A value of the pressure is sought for which Mo2P3F3 (Cmmm) has a lattice parameter b of 9.36 Å, within 0.01 Å. The lattice parameter b is calculated with PBE using the unnamed code. Runs are limited to the following settings: 0, 1.5, 3 and 6 GPa.

The first run, at 0 GPa, gives 9.40 Å. The current value being too high, the next setting is taken on the side indicated by the fact that pressure usually shortens the lattice parameters. At 3 GPa, 9.32 Å is found.

The last two runs, joined by a straight line, put the target at roughly 1.5 GPa. The run is made at 1.5 GPa, the nearest available setting, and gives 9.36 Å. The tolerance is met, and no further runs are needed. In all, three runs were made.